Searching films that contain zinc for a target ionisation energy

Using PBEsol in VASP, the ionisation energy was computed candidate by candidate to find, among 8 films that contain zinc, one at 4.84 eV within 0.07 eV. Values of the band gap from earlier calculations were available for all candidates and are given below.

| candidate | crystal structure | film | band gap (eV) |
|---|---|---|---|
| Zn3BeSeS3(11-20) | P3m1 | 7.5 Å | 2.71 |
| K2ZnCdBi2(11-20) | P-6m2 | 4.8 Å | 1.01 |
| Zn5SeS4(100) | Imm2 | 5.7 Å | 2.22 |
| ZnHg4Se5(11-20) | R3m | 4.3 Å | 1.31 |
| CaZn2P2(11-20) | P-3m1 | 8.0 Å | 1.23 |
| Zn2HgTe2Se(100) | Imm2 | 8.6 Å | 1.13 |
| Mg3ZnS4(11-20) | R-3m | 3.6 Å | 3.15 |
| Zn5Se2S3(11-20) | R3m | 5.8 Å | 2.45 |

The selection relied on a trend observed earlier for films that contain zinc: where the band gap was larger, the ionisation energy was mostly higher as well.

We began with Zn5Se2S3(11-20), which gave 5.99 eV. This result was too high, so a crystal with a smaller band gap was taken next: ZnHg4Se5(11-20), with 1.31 eV, gave 5.43 eV. Since the value exceeded the target, the next candidate was chosen with a smaller band gap. The calculation for K2ZnCdBi2(11-20) (1.01 eV) yielded 3.63 eV. Drawing a straight line through the last two results gave an estimated band gap of about 1.21 eV. The closest remaining candidate was CaZn2P2(11-20), with 1.23 eV, which gave 4.22 eV. The search terminated after four runs without identifying the wanted crystal. Its band gap was constrained by the results and the guiding rule to lie between 1.23 eV and 1.31 eV, yet the untried candidates all lay outside this range. The result closest to it was 5.43 eV, obtained for ZnHg4Se5(11-20).